# Finding the biaxial strain in the (11-20) plane that gives Si (P6_3/mmc) a chosen density

Our goal: tune the biaxial strain in the (11-20) plane until the density of Si (P6_3/mmc) comes to 2.25 g/cm³, to within 0.01 g/cm³. Each run is a PBE calculation done in VASP. Keep in mind that runs are possible only at 0, +1, +2 and +3 %, and at no other setting.

The first run is at 0 %, and it gives 2.28 g/cm³.

The value so far is too high. We know that stretching a crystal usually lowers its density, so the next setting should be on the side this points to. That is +1 %, and it gives 2.25 g/cm³. This one is on target: +1 % gives 2.25 g/cm³. In all, we needed two runs.